Tuning the volume per atom of La2AlFeO6 (R-3) by biaxial strain in the (0001) plane

The aim of this series is to determine at which biaxial strain in the (0001) plane the volume per atom of La2AlFeO6 (R-3) reaches 11.701 Å³, within 0.020 Å³. Calculations with CHGNet 0.3.0 in the chgnet package are used to answer this. It should be noted that results can be obtained only at -1.5, -0.75, 0, +0.75 and +1.5 %.

The initial run was made at 0 % and produced 11.818 Å³. Because stretching a crystal usually gives it more volume, a value that is too high indicates which side of the range to pursue. The run at -1.5 % was chosen on that basis and yields 11.611 Å³.

On a straight-line estimate through the last two results, the target lies at about -0.85 %. The next run was therefore made at -0.75 %, the nearest possible setting, and gave 11.714 Å³. The target of 11.701 Å³ is thus reached at -0.75 %, where the value is 11.714 Å³.

The following table records each of these runs in the sequence in which it was performed.

| strain (%) | volume per atom (Å³) |
|---|---|
| 0 | 11.818 |
| -1.5 | 11.611 |
| -0.75 | 11.714 |